## Controlling the volume per atom of AlB2N3 (I-4m2) by biaxial strain in the (001) plane

At what biaxial strain in the (001) plane does the volume per atom of AlB2N3 (I-4m2) reach 7.31 Å³ within 0.02 Å³? Runs with revPBE in VASP settle this. Calculations are available only at -1.6, -0.8, 0, +0.8 and +1.6 %, so the answer must be chosen from these settings.

The first run, at +0.8 %, gives 7.57 Å³.

The value so far is too high. Since stretching a crystal usually gives it more volume, the next run uses -0.8 %, which gives 7.39 Å³.

A linear estimate places the target at about -1.51 %. At -1.6 %, the nearest available setting, the result is 7.31 Å³.

With this result inside the tolerance, the search stops.